# Matching a target band gap within films that contain aluminium

Which of 10 films that contain aluminium reaches a band gap of 2.10 eV, within 0.09 eV? PBE calculations in GPAW test one candidate at a time. Each candidate's mean nearest-neighbour distance, taken from earlier calculations:

\begin{tabular}{lrrr}
\hline
candidate & crystal structure & film & mean nearest-neighbour distance (Å) \\
\hline
Al3Ga(100) & P2\_1/m & 6.6 Å & 2.8354 \\
Al4CoRu(11-20) & R-3m & 6.1 Å & 2.4361 \\
Al2GaP3(11-20) & P3m1 & 3.9 Å & 2.3109 \\
AlInSbAs(11-20) & R3m & 6.5 Å & 2.5973 \\
Al2Ru(110) & I4/mmm & 8.9 Å & 2.5708 \\
AlGa2AsP2(11-20) & P3m1 & 5.9 Å & 2.3931 \\
AlCu(110) & P4/mmm & 4.1 Å & 2.5937 \\
TaAlO4(110) & C2/m & 10.9 Å & 1.8603 \\
AlIn2As2P(11-20) & P3m1 & 4.2 Å & 2.4794 \\
Mn3Cr2Al5Ge5(100) & – & 10 Å, Cr at the surface & 2.5169 \\
\hline
\end{tabular}

Earlier results for films that contain aluminium show that a larger mean nearest-neighbour distance mostly goes with a smaller band gap, which guides the choice. First candidate: Al3Ga(100), with a band gap of 0.00 eV. To go up, the next choice is Al4CoRu(11-20), whose mean nearest-neighbour distance of 2.4361 Å is smaller. It gives 0.00 eV. The result is too low. Next comes TaAlO4(110), whose mean nearest-neighbour distance is smaller (1.8603 Å). It gives 3.76 eV. To come down, the next choice is Al2GaP3(11-20), whose mean nearest-neighbour distance of 2.3109 Å is larger. It gives 2.16 eV. This is the crystal that was wanted, and the search ends.